For Sb (R-3m), the strain along [1-100] under uniaxial stress is to be found at which the volume per atom comes to 29.851 Å³ ± 0.008 Å³. Each setting is calculated with PBEsol in VASP. We can perform runs at -1, -0.5, 0, +0.5 and +1 %, but at no other settings.

Run 1 is made at 0 %. It gives 29.810 Å³. So far the result is too low. It is known that stretching a crystal usually gives it more volume. The search therefore continues with +0.5 %, and the calculation returns 29.846 Å³. This value satisfies the tolerance, so the protocol stops at this point.